Tuning the density of ZrTi2Pb3O9 (P4mm) through the strain along [110] under uniaxial stress

Calculations with PBE in Quantum ESPRESSO 7.5 are used to find the strain along [110] under uniaxial stress at which ZrTi2Pb3O9 (P4mm) has a density of 7.36 g/cm³, to within 0.01 g/cm³. The choice is limited to 0, +1, +2 and +3 %, because runs were possible only at these settings.

We start at +3 %, which gives 7.49 g/cm³. With the first run at the limit of the range and its value too high, only the settings on the far side were left to try. +1 % came next and gave 7.36 g/cm³. The difference from the target is within the tolerance, and the search was complete after two runs.